Among 11 sheets that contain indium, the workflow seeks one with a minimum direct gap within 0.06 eV of 0.71 eV, calculating the minimum direct gap with PBE+D3(BJ) in GPAW 26.7.0 for one candidate at a time.

The table lists the mean nearest-neighbour distance for each candidate, taken from earlier calculations.

```
candidate                             form  mean nearest-neighbour distance (Å)
ScInS3                        single layer                                2.506
Ga5InSe4S2                    single layer                                2.433
InSb3Te6                      single layer                                2.979
Ga2In4TeSe5                       2 layers                                2.598
GaIn5Se5S                         2 layers                                2.580
In2SeS          parallel, Se over a hollow                                2.593
InBrO                         single layer                                2.330
GaInTe2                           3 layers                                2.690
In2Se2S                       single layer                                2.590
GaInTeSe           turned 180°, Te over In                                2.643
InTe         turned 180°, Te over a hollow                                2.816
```

Among sheets that contain indium, earlier results show that a larger mean nearest-neighbour distance mostly goes with a smaller minimum direct gap. This guides the choice of candidates.

InBrO comes first and gives 2.49 eV. Too high. A candidate with a larger mean nearest-neighbour distance is next, InTe (2.816 Å), which gives 1.02 eV. The linear estimate from the last two results is a mean nearest-neighbour distance of about 2.918 Å. The closest candidate left is InSb3Te6, at 2.979 Å, which gives 0.73 eV. This is the crystal being looked for. The search ends after three runs.